For ZnHgS2 (P3m1), the biaxial strain in the (11-20) plane is sought at which a volume per atom of 22.529 Å³ is obtained, with a tolerance of 0.030 Å³. All runs were carried out with Stillinger-Weber in LAMMPS 22 Jul 2025. The set of settings for which runs are possible is limited to -1, 0, +1 and +2 %.

At 0 %, a value of 22.315 Å³ is obtained. It is known that stretching a crystal usually gives it more volume. With the value so far too low, +1 % was therefore calculated next, giving 22.537 Å³. This is within the tolerance of the target, 22.529 Å³, and the search was ended after two runs.